Which of these 8 crystals that contain germanium has a maximum zone-centre phonon frequency without LO shift of 335 cm⁻¹, within 20 cm⁻¹? To find out, I calculate the maximum zone-centre phonon frequency without LO shift for one candidate at a time with GFN1-xTB in tblite. From earlier calculations, the bulk modulus of each candidate is already known. Here they are:

<table>
<tr><th>candidate</th><th>structure</th><th>bulk modulus (GPa)</th></tr>
<tr><td>Si4Ge5Pb</td><td>I-4m2</td><td>69</td></tr>
<tr><td>Si4GeC5</td><td>R3m</td><td>196</td></tr>
<tr><td>Ge3C5</td><td>P-43m</td><td>215</td></tr>
<tr><td>Si2Ge3C5</td><td>Cm</td><td>171</td></tr>
<tr><td>Si7GeSn2</td><td>Imm2</td><td>78</td></tr>
<tr><td>Si7GeSn2</td><td>R3m</td><td>71</td></tr>
<tr><td>Ge5Sn2C</td><td>R3m</td><td>71</td></tr>
<tr><td>TaSi4Ge5</td><td>I-4m2</td><td>78</td></tr>
</table>

The choice was guided by earlier results for crystals that contain germanium, where those with a higher bulk modulus mostly had a higher maximum zone-centre phonon frequency without LO shift. First came Si7GeSn2 (R3m). Its maximum zone-centre phonon frequency without LO shift came out at 503 cm⁻¹. The result lies above the target. The next candidate was Si4Ge5Pb, with a lower bulk modulus of 69 GPa, and it gave 317 cm⁻¹. That matches the target of 335 cm⁻¹ within the tolerance, so this is the crystal I was looking for. It took two runs to find it.